Task: find the biaxial strain in its plane at which the minimum optical phonon frequency of TaS2 (single layer) reaches 221 cm⁻¹, within 1 cm⁻¹. Calculations with PBEsol in VASP. Runs are available only at 0, +0.75, +1.5 and +3 %.

Start at 0 %. Result: 224 cm⁻¹. Result of the first run is above the target. That run already sat at the limit of the range, so the search can only move one way. +1.5 % gives 217 cm⁻¹. Estimate by straight line: +0.64 %. Next run at +0.75 %: 221 cm⁻¹. The result is close enough to 221 cm⁻¹. Search ends.